Among 10 crystals that contain cobalt, we look for one whose maximum zone-centre phonon frequency without LO shift comes to 219 cm⁻¹, with a tolerance of 2 cm⁻¹. We compute the maximum zone-centre phonon frequency without LO shift candidate by candidate, using PET-OMat-S in UPET.

Earlier calculations give the mean nearest-neighbour distance of each candidate, as listed below.

| candidate | structure | mean nearest-neighbour distance (Å) |
|---|---|---|
| CoCu2 | P-3m1 | 2.51 |
| Co7Cu3 | P3m1 | 2.45 |
| MnFe2CoPt2 | P2/m | 2.53 |
| MnFeCo | I4mm | 2.45 |
| CoNiPd | P3m1 | 2.50 |
| Fe3CoPt8 | P2/m | 2.68 |
| CoNiPdPt | Pmmm | 2.64 |
| Co2NiAg | P4mm | 2.48 |
| YCo2 | cubic Laves | 2.67 |
| CoW2Si | F-43m | 2.63 |

For crystals that contain cobalt, earlier results link a larger mean nearest-neighbour distance to a lower maximum zone-centre phonon frequency without LO shift in most cases, and this guides the choice.

For the first candidate, CoNiPd, we obtain 271 cm⁻¹. This is above the target, so we pick a crystal with a larger mean nearest-neighbour distance next: Fe3CoPt8, with a mean nearest-neighbour distance of 2.68 Å. It gives 218 cm⁻¹. The result falls within the tolerance, so this is the crystal the search is after.